Among 9 crystals of space group P-4m2 that contain carbon, we look for a formation energy of 0.4506 eV/atom within 0.0200 eV/atom. Candidates are run one after another, with LDA in GPAW 26.7.0.

Earlier calculations provide the following values of volume per atom for the candidates.

```json
[
  {"candidate": "SiSnC2", "volume per atom (Å³)": 12.59},
  {"candidate": "WSiC2", "volume per atom (Å³)": 11.45},
  {"candidate": "SiSn2C", "volume per atom (Å³)": 20.48},
  {"candidate": "SiC3", "volume per atom (Å³)": 7.81},
  {"candidate": "SiGe2C", "volume per atom (Å³)": 16.02},
  {"candidate": "SiPbC2", "volume per atom (Å³)": 13.40},
  {"candidate": "Ge3C", "volume per atom (Å³)": 16.51},
  {"candidate": "HfSiC2", "volume per atom (Å³)": 12.70},
  {"candidate": "SiPb2C", "volume per atom (Å³)": 23.01}
]
```

Among crystals of space group P-4m2 that contain carbon, volume per atom and formation energy mostly rise together: a larger volume per atom tends to mean a higher formation energy. This guides our choice.

For SiSn2C, the first candidate, the formation energy is 0.6747 eV/atom. Since the result is too high, the next candidate has a smaller volume per atom: Ge3C, at 16.51 Å³, giving 0.5394 eV/atom. From the last two results, a straight line gives about 13.90 Å³ for the volume per atom. We take SiPbC2 (13.40 Å³) and get 0.7292 eV/atom. The result for SiPbC2 moved away from the target, against the rule of thumb. So the volume per atom is not all that counts. We continue. Since the result is too high, the next candidate has a smaller volume per atom: WSiC2, at 11.45 Å³, giving 0.4519 eV/atom. That matches 0.4506 eV/atom. The search ends after four runs.